Finding a crystal with a set maximum zone-centre phonon frequency without LO shift among crystals with the Heusler structure

This search covers 12 crystals with the Heusler structure. It looks for a maximum zone-centre phonon frequency without LO shift of 341.9 cm⁻¹, within 9.0 cm⁻¹. Each run is a PBE calculation in Quantum ESPRESSO 7.5 for a single candidate. The candidates and their known mean atomic masses are as follows.

```
candidate  mean atomic mass (u)
TiNbRu2                    85.7
MgInPd2                    88.0
NbWMo2                    117.2
LiAg2Sn                    85.3
LiGa2Ir                    84.7
LiAl2Ir                    63.3
MnInNi2                    71.8
LiPd2Ge                    73.1
LiCd2Ru                    83.2
LiAl2Ni                    29.9
TiNi2Au                    90.6
MnTlNi2                    94.2
```

The choice of candidates relies on earlier results for crystals with the Heusler structure. There, the maximum zone-centre phonon frequency without LO shift mostly falls as the mean atomic mass rises. Those with a higher mean atomic mass mostly have a lower maximum zone-centre phonon frequency without LO shift. The search starts with LiAl2Ir. The calculated maximum zone-centre phonon frequency without LO shift is 433.7 cm⁻¹. The last result is too high. A crystal with a higher mean atomic mass is next. This is LiCd2Ru, with a mean atomic mass of 83.2 u. It gives 320.9 cm⁻¹. The result falls short. The search moves to a lower mean atomic mass. The candidate is LiPd2Ge, at 73.1 u. The result is 381.6 cm⁻¹. Outcome: no crystal found. Range expected for the mean atomic mass: 73.1 u to 83.2 u. This range follows from the results so far and the search rule. No untried candidate lies within it. Closest result: 320.9 cm⁻¹, obtained for LiCd2Ru. Runs made in total: three runs.